For MgSiN2 (Pna2_1), the biaxial strain in the (010) plane is varied until the band gap equals 5.99 eV within 0.03 eV. All runs use PBE0@PBE in GPAW. The crystal structures had been relaxed with a different method, PBEsol, before these calculations. Calculations are possible at -1.2, 0, +1.2 and +2.4 % and at no other setting.

The search begins at 0 %, which gives 6.19 eV. This lies above the target. For a second point, the run at +2.4 % gives 5.91 eV.

A straight line through the two latest results meets the target at about +1.7 %. The setting +1.2 % is taken as nearest and gives 6.06 eV. The results of +1.2 % and +2.4 %, two neighbouring settings, lie on either side of 5.99 eV. Neither is within the tolerance, so no setting is found. The nearer result is that of +1.2 %, 6.06 eV. Interpolating linearly gives an estimate of about +1.8 %.